Which of 11 crystals that contain zirconium has a mean nearest-neighbour distance of 2.55 Å, within 0.03 Å? Candidates are calculated one by one with SevenNet-0 in SevenNet. Available beforehand: mean atomic mass for every candidate.

```
candidate      structure  mean atomic mass (u)
Zr2HfTi3Al2Ni       Amm2                  68.6
ZrHfGe2O8          P-4m2                  45.2
Zr2TaWSi4             Pm                  82.4
ZrHfS4             P-4m2                  66.3
ZrTiPb2O6           Amm2                  64.9
Zr3SnPb2O9         P-3m1                  63.4
ZrSnPb2O6           P4mm                  72.0
MgZrO3               R3c                  32.7
SrZrAl2O6          I-42m                  32.9
SrZrIn3Sn3          P4mm                 109.9
ZrNiP2            P4/nmm                  53.0
```

The choice follows a trend seen before in crystals that contain zirconium. A higher mean atomic mass there mostly means a larger mean nearest-neighbour distance.

Starting point ZrSnPb2O6, result 2.17 Å. This lies below the target. A crystal with a higher mean atomic mass is tried next: Zr2TaWSi4, at 82.4 u. The result is 2.57 Å. This crystal is the one the search was looking for.